Finding the biaxial strain in the (100) plane that gives CrWB8 (C2/m) the wanted volume per atom

At which biaxial strain in the (100) plane does the volume per atom of CrWB8 (C2/m) come to 7.861 Å³, within 0.030 Å³? Calculations with PBE in GPAW 26.7.0 answer this. Only the settings -4.5, -3, -1.5 and 0 % can be used for the calculations.

Starting at 0 %, the calculation gives 8.050 Å³.

The value so far is too high. Since stretching a crystal usually gives it more volume, the next run moves to -3 %, which gives 7.681 Å³.

A straight line through the last two runs reaches the target at about -1.5 %. The nearest available setting is -1.5 %, which gives 7.864 Å³.

This is within the tolerance, so the search ends here after three runs.